The question here is at which pressure the volume per atom of Na (bcc) reaches 33.4 Å³, within 0.6 Å³. We answer it with PBEsol calculations in the unnamed code. Runs can be done at -1, 0, 0.3, 0.7, 3, 5, 7.5 and 10 GPa, but not at any setting in between or beyond.

A first calculation at 0 GPa yields 36.2 Å³. The value we have is too high, and we know that pressure lowers the volume per atom. That points us to 3 GPa. This run gives 28.4 Å³. From a straight line through the two latest results, the target should be reached at about 1.08 GPa. Running at 0.7 GPa, the nearest option, gives 33.5 Å³. That falls close enough to 33.4 Å³, and the search is done.